Selection of crystals of space group I-4m2 that contain tellurium by mean nearest-neighbour distance

PET-OMAD-S calculations in UPET 0.3.1 are used to find, among 16 crystals of space group I-4m2 that contain tellurium, one with a mean nearest-neighbour distance of 2.94 Å. A result within 0.02 Å counts as a match. Candidates are calculated one by one.

Each candidate is listed below with its mean atomic mass, which is already known.

| candidate | mean atomic mass (u) |
|---|---|
| Cd3Te2S | 104.1 |
| KLiHgTe2 | 100.4 |
| Zn4CdTe5 | 101.2 |
| Zn8Te4SeS3 | 75.5 |
| Zn8Te4Se3S | 81.4 |
| SnSb2Te4 | 124.7 |
| PbBi2Te4 | 162.2 |
| InGeSbTe4 | 117.1 |
| SnAs2Te4 | 111.3 |
| Cd2HgTe2Se | 126.6 |
| Hg3Te2Se | 156.0 |
| Sc2SnTe4 | 102.7 |
| GeBi2Te4 | 143.0 |
| SnBi2Te4 | 149.6 |
| Cd5Te3Se2 | 110.3 |
| SnBiSbTe4 | 137.1 |

For crystals of space group I-4m2 that contain tellurium, the mean atomic mass and the mean nearest-neighbour distance mostly rise together. Earlier results show this. The choice of the next candidate follows it.

The first candidate is SnAs2Te4. Its mean nearest-neighbour distance comes out at 2.87 Å. Too low. InGeSbTe4 is chosen next for its higher mean atomic mass of 117.1 u. The result is 2.95 Å. The search ends with this crystal, after two runs. Its result is within the tolerance.